**A search by formation energy among crystals that contain lead**

Target: a formation energy of -2.806 eV/atom, within 0.100 eV/atom. Candidates: 10 crystals that contain lead. Method: PBEsol in Quantum ESPRESSO 7.5, one calculation at a time. The table lists the mean nearest-neighbour distance of each candidate. The values come from earlier calculations.

```
candidate	structure	mean nearest-neighbour distance (Å)
SiPb2C	Cm	2.20
MgHfTiPbO6	F-43m	2.12
Au4SiPbP4	Amm2	2.34
NbFe6Pb6	P6/mmm	2.75
SnPbC2	P-4m2	2.21
SrTiSnPbO6	Pmmm	2.13
WMoPb2O8	I-4	1.92
BaTi2PbO6	Pmm2	2.03
BaZrNbPbO6	I4/mmm	2.20
Si3Pb	Fmm2	2.42
```

For crystals that contain lead, a larger mean nearest-neighbour distance mostly goes with a higher formation energy. We use this to pick the next candidate.

Start with SrTiSnPbO6. Result: -2.341 eV/atom. Since the result is too high, the next candidate has a smaller mean nearest-neighbour distance. This is BaTi2PbO6, with 2.03 Å. Its result: -2.803 eV/atom. The result is within the tolerance. The search ends with this crystal.